# The search for a specified maximum zone-centre phonon frequency without LO shift among crystals of space group P4_2/mnm that contain oxygen

We look among 12 crystals of space group P4_2/mnm that contain oxygen for one with a maximum zone-centre phonon frequency without LO shift of 667.4 cm⁻¹, within 10.0 cm⁻¹. The candidates are calculated one after the other with MACE-MPA-0, using MACE 0.3.16.

Each candidate's volume per atom, known from earlier work of this kind, is given in the table that follows.

| candidate | volume per atom (Å³) |
|---|---|
| CaBi2O6 | 14.88 |
| GeO2 | 9.73 |
| CdBi2O6 | 14.68 |
| MgAs2O6 | 9.91 |
| Ti2Sn3O10 | 11.79 |
| TiO2 | 10.68 |
| Al2TeO6 | 9.94 |
| MgNb2O6 | 11.91 |
| NbO2 | 12.23 |
| K2Zn6O7 | 13.79 |
| Cs3PtO2 | 29.18 |
| Ta2ZnO6 | 11.89 |

Earlier results for crystals of space group P4_2/mnm that contain oxygen show that those with a larger volume per atom mostly have a lower maximum zone-centre phonon frequency without LO shift. This guides the choice of the next candidate.

First, Ti2Sn3O10 is calculated, giving 731.3 cm⁻¹. Since the value exceeds the target, the next candidate should have a larger volume per atom. This is CdBi2O6, at 14.68 Å³, which yields 598.6 cm⁻¹. From the last two results, a straight line suggests a volume per atom of about 13.18 Å³. The remaining candidate closest to this is K2Zn6O7 (13.79 Å³), giving 667.6 cm⁻¹. This meets the target: K2Zn6O7 gives 667.6 cm⁻¹, found after three runs.